The question addressed here is at which share of Zn replaced by Cd the mean nearest-neighbour distance of MgZn2O3 (Cm) reaches 1.9652 Å, within 0.0050 Å, and calculations with VASP 6.6.1 at the LDA level are used to answer it. In practice this question can only be addressed at 0, 25, 50, 75 and 100 %, since these are the only settings at which runs are possible.

The first run, at 0 %, gives 1.9487 Å.

A value that is too low at the very end of the range leaves only the settings on one side to be tried, and the search accordingly moved to 25 %, where the result was 1.9651 Å. This lies within the tolerance, and the search ended there.